# A search among crystals of four elements for a chosen band gap

The question was which of 12 crystals of four elements has a band gap of 1.7 eV, within 0.1 eV. The band gap had to be calculated with PBE0 in VASP 6.6.1 for one candidate at a time. For the structures themselves, I relied on an earlier relaxation with r2SCAN.

The mean atomic mass is already known for every candidate and is listed below:

| candidate | mean atomic mass (u) |
|---|---|
| HfSnTe2Se2 (C2) | 118 |
| CdHgTeS (Pmm2) | 118 |
| ZrHfTi2S8 (C222) | 52 |
| Al2GaInP4 (Pm) | 45 |
| VZnAsO6 (Cm) | 32 |
| Cu2ZnSnSe4 (I-4) | 78 |
| AlIn2P2N (Pm) | 55 |
| Ca2TaBiO6 (P2_1/c) | 57 |
| Ge8Te3Se2S3 (C2/m) | 76 |
| TiHg4GeSe8 (C2) | 111 |
| SrTi2PbO6 (P4/mmm) | 49 |
| HfTiSi2O8 (P2) | 34 |

Earlier results for crystals of four elements show that those with a higher mean atomic mass mostly have a smaller band gap. I used this to guide the choice of candidates. The first candidate was Al2GaInP4, for which the band gap came out as 3.0 eV. That is too high, so I took a crystal with a higher mean atomic mass next: Ge8Te3Se2S3, with a mean atomic mass of 76 u. It gave 0.9 eV. A linear estimate from the last two results gives a mean atomic mass of about 64 u. The closest remaining candidate is Ca2TaBiO6, with 57 u, which gave 1.7 eV. This crystal is therefore the one sought, found after three runs.